**A worked example: the density of Co4NiSi10 (I4/mmm) as a function of the biaxial strain in the (110) plane**

Here we want to know what biaxial strain in the (110) plane brings the density of Co4NiSi10 (I4/mmm) to 5.02 g/cm³, within a tolerance of 0.01 g/cm³. Each step is a calculation with PET-OMat-S using UPET. You cannot pick any value you like here. Runs are possible at -3, -2, -1 and 0 %, and at no other settings.

As a first run, we take 0 %. This gives 4.96 g/cm³. So far the value is too low. Since stretching a crystal usually lowers its density, the next setting should lie on the side this points to, so we try -2 %. It gives 5.02 g/cm³. We are now within the tolerance, which ends the search after two runs.